**Screening crystals that contain cadmium by mean nearest-neighbour distance**

Goal: a mean nearest-neighbour distance of 2.718 Å, to within 0.007 Å. The candidates are 10 crystals that contain cadmium. Stillinger-Weber calculations in LAMMPS are run for one at a time.

The mean atomic mass of each candidate is already known:

| candidate | mean atomic mass (u) |
|---|---|
| Cd3Te2Se (P3m1) | 111.9 |
| ZnCdHgSe3 (P3m1) | 102.5 |
| Cd7HgTe2S6 (P3m1) | 89.7 |
| ZnCd3HgTe4Se (C222) | 119.3 |
| Cd6TeSe3S2 (P2) | 91.9 |
| CdHgTeS (Pmm2) | 118.2 |
| ZnCd2SeS2 (Imm2) | 72.2 |
| CdTe (R3m) | 120.0 |
| Zn2Cd4Te5Se (Pmm2) | 108.1 |
| Cd2HgS3 (P6_3mc) | 86.9 |

For crystals that contain cadmium, earlier results help. When the mean atomic mass is higher, the mean nearest-neighbour distance is mostly larger as well. The choice follows this trend.

The search begins with Zn2Cd4Te5Se. It gives 2.689 Å.

The value is below the target. Next is Cd3Te2Se, with a higher mean atomic mass of 111.9 u. It gives 2.714 Å.

The result matches 2.718 Å within the tolerance. The search among the crystals stops here.